We ask at which pressure the density of AlInGe (P6_3/mmc) reaches 5.67 g/cm³, within 0.06 g/cm³. We answer this with PBEsol calculations in VASP 6.6.1. Calculations are available only at 0, 2, 4, 6 and 8 GPa.

The first run, at 0 GPa, gives 5.38 g/cm³.

The current result is too low. It is known that pressure raises the density. This points to 4 GPa, which yields 6.16 g/cm³.

A linear estimate places the target near 1.5 GPa. The closest available setting is 2 GPa. The run gives 5.64 g/cm³.

The search is complete after three runs, as this result lies within the tolerance.